Which of the crystals that contain titanium meets a target transverse speed of sound?

From a pool of 13 crystals that contain titanium, one candidate at a time is calculated with SevenNet-0 in SevenNet, with the goal of finding a transverse speed of sound of 5.75 km/s to within 0.10 km/s. Each candidate is listed below together with its mean atomic mass, which is known beforehand.

| candidate | mean atomic mass (u) |
|---|---|
| HfTi2WO8 (C2/m) | 48.8 |
| MgTiO3 (R3c) | 24.0 |
| BaSrTiRuO6 (P4/mmm) | 47.0 |
| HfTiTaNbN4 (P2/m) | 69.5 |
| Ti2INF2 (Pmmm) | 45.8 |
| Zr2Ti2CrN5 (Immm) | 40.0 |
| TiSnSO2 (P4/mmm) | 46.1 |
| TiNbCo4 (F-43m) | 62.8 |
| TiSiO4 (Cmmm) | 23.3 |
| TiN (rock salt) | 30.9 |
| HfTiPb2O6 (P4mm) | 73.7 |
| HfTi2N3 (Immm) | 52.7 |
| TiTaCo9Mo (P4mm) | 71.3 |

Among crystals that contain titanium, previous calculations show that a higher mean atomic mass generally accompanies a lower transverse speed of sound. The selection is informed by this correlation.

The initial calculation, for TiSnSO2, returns a transverse speed of sound of 3.52 km/s.

The result is below the target, so MgTiO3, with a lower mean atomic mass of 24.0 u, is calculated next and gives 4.13 km/s.

With the value too low, a lower mean atomic mass is sought, and TiSiO4 (23.3 u) is selected. It returns 5.73 km/s.

The result agrees with 5.75 km/s within the tolerance, so this crystal is the one sought.